The question is which of 13 crystals of three elements has a minimum optical phonon frequency within 6.0 cm⁻¹ of 84.2 cm⁻¹. PBEsol calculations in VASP 6.6.1 are done for one candidate at a time.

Earlier calculations provide the volume per atom for all candidates, as listed below.

```
candidate     structure  volume per atom (Å³)
MgGa2O4          spinel                  10.5
Mg3CdS4           P-43m                  23.1
RuWN2              P3m1                  11.2
Mg2SeS           Pmn2_1                  24.2
TiPdGe     half-Heusler                  17.0
GaTlSb2           P-4m2                  32.4
IrWO4              Cmmm                  11.0
Hf2N2O           I4/mmm                  17.0
Sc2AsO             R-3m                  15.0
AlBSb2             P3m1                  23.3
FeNi6Pt           Fm-3m                  11.2
GaIn5Sb6           P3m1                  33.6
SrLiP          P6_3/mmc                  21.6
```

Earlier results for crystals of three elements show that those with a larger volume per atom mostly have a lower minimum optical phonon frequency. This was used to guide the choice.

For the first candidate, SrLiP, the result is 93.8 cm⁻¹. The result is too high, so a crystal with a larger volume per atom is chosen next: AlBSb2, with 23.3 Å³. It gives 47.7 cm⁻¹. A straight line through the last two results puts the target at a volume per atom of about 22.0 Å³. Of the candidates left, Mg3CdS4 comes nearest, with 23.1 Å³, and it gives 78.5 cm⁻¹. This is the crystal being searched for, and the search ends after three runs.